This section finds the biaxial strain in its plane at which WMoO6 (single layer) has a mean nearest-neighbour distance of 1.841 Å, within 0.002 Å. The runs use SevenNet-l3i5 in SevenNet. Values can be obtained at -3, -1.5, 0, +1.5 and +3 %, but not in between.

The first setting is 0 %. It gives 1.831 Å. The result so far is too low. Since stretching a crystal usually moves its atoms apart, the next setting is +1.5 %. It gives 1.841 Å. That is within the tolerance, so no further run is needed.